Selecting from crystals that contain zinc by band gap

The question is which of 11 crystals that contain zinc has a band gap of 0.943 eV, within 0.050 eV. The band gap is calculated for one candidate at a time with PW91 in GPAW 26.7.0. Structural relaxation had been performed separately, with r2SCAN, before the values reported here were computed.

The table below gives the known mean atomic mass of every candidate.

```
candidate            mean atomic mass (u)
Zn4Cd2Te3S3 (Cm)                    80.44
CaZn3O4 (Pmm2)                      37.53
Zn2TeSe (P3m1)                      84.33
Zn4TeSeS2 (Cm)                      66.53
Zn2CdHg2Te5 (Imm2)                 128.23
Zn4Cd4Te5Se3 (Pm)                   99.13
ZnCdHgS3 (Cm)                       79.09
MgZn3Cd4Te5Se3 (Pm)                 96.56
Zn2SeS (P3m1)                       60.45
MgZnCd4S6 (P3m1)                    60.97
ZnSiBi2 (I-42d)                    127.86
```

In earlier results for crystals that contain zinc, the mean atomic masses and band gaps mostly move in opposite directions: a higher mean atomic mass goes with a smaller band gap. The search draws on this.

The search starts with Zn2TeSe, for which the calculation gives 0.523 eV.

The result lies below the target. Moving to a lower mean atomic mass, the next candidate is MgZnCd4S6 (60.97 u), which gives 1.366 eV.

A straight line through the last two results puts the target at a mean atomic mass of about 72.69 u. Of the remaining candidates, Zn4TeSeS2 comes closest (66.53 u), and it gives 0.912 eV.

This satisfies the tolerance, so the crystal is the one sought. The search required three runs in total.